This section searches 9 crystals that contain iodine for an electronic permittivity of 3.35, within 0.20. Each candidate is calculated in turn with PBE+D3(BJ) in VASP 6.6.1. The following table gives the minimum direct gap of each candidate. The values come from earlier calculations.

| candidate | structure | minimum direct gap (eV) |
|---|---|---|
| CdI2 | P6_3mc | 2.301 |
| MgCdI2Br2 | Pmm2 | 2.396 |
| Sn2I3Br | P3m1 | 1.694 |
| SbI3 | R-3 | 2.011 |
| SbAsI6 | R3 | 1.892 |
| Sr2I3Br | P3m1 | 3.989 |
| CsI | CsCl type | 3.967 |
| Sb2IBrO2 | P4mm | 1.637 |
| Au2IBr | I4_1md | 1.957 |

Among crystals that contain iodine, a larger minimum direct gap mostly goes with a lower electronic permittivity. The search uses this to pick candidates.

The first run is for Sb2IBrO2. It gives 8.27.

This is above the target. The next crystal is CsI, whose minimum direct gap of 3.967 eV is larger. It gives 3.35.

The target of 3.35 is reached within the tolerance. This crystal is the answer, found after two runs.